## Controlling the in-plane stress of NiCu2Sn (Cmcm) by biaxial strain in the (001) plane

Calculations with PBE in GPAW serve to find the biaxial strain in the (001) plane that brings the in-plane stress of NiCu2Sn (Cmcm) to 1.0 GPa, to within 0.2 GPa. Calculations are available only at -1, -0.5, +0.5 and +1 %, so the answer must be chosen from these settings.

In the first run, at +1 %, the value obtained is 1.7 GPa. It is known that more stretching needs more tensile stress. The present value is too high, so the search moves to −0.5 % and obtains −1.0 GPa. A linear estimate from the last two results puts the target at about +0.61 %, so the run is made at +0.5 %, the closest setting available, and gives 0.9 GPa. This agrees with the target of 1.0 GPa within the tolerance, so the search ends after three runs.